# Search across crystals of three elements for a given elastic constant C33

Target: an elastic constant C33 of 89.1 GPa, within 10.0 GPa, among 13 crystals of three elements. Candidates are calculated sequentially with PET-OMat-S in UPET.

For reference, the table below lists the mean nearest-neighbour distance of every candidate, taken from earlier calculations.

```
candidate  structure  mean nearest-neighbour distance (Å)
In2SbAs         P3m1                                2.737
VAgTe2          R-3m                                2.850
Ta3Co7W3         R3m                                2.509
CuAu2Sn         P3m1                                2.707
Sc3Ta3Cd2      P-4m2                                2.994
RbLiSe        P4/nmm                                2.944
NaPbSb        P4/nmm                                3.203
Co3Ge2S2        R-3m                                2.270
NiRuGe      P6_3/mmc                                2.481
ScAl2N3        I-4m2                                1.955
Ti2GaMo       P4/mmm                                2.733
Mn3Cu3Sn2       P4mm                                2.722
Co2SeS         P-6m2                                2.381
```

The search draws on a trend seen in earlier results for crystals of three elements, where a larger mean nearest-neighbour distance mostly comes with a lower elastic constant C33. For the first candidate, Mn3Cu3Sn2, the result is 148.4 GPa. Too high. The next choice is VAgTe2, whose mean nearest-neighbour distance of 2.850 Å is larger, and it yields 85.0 GPa. This is the crystal the search was looking for, so it ends here.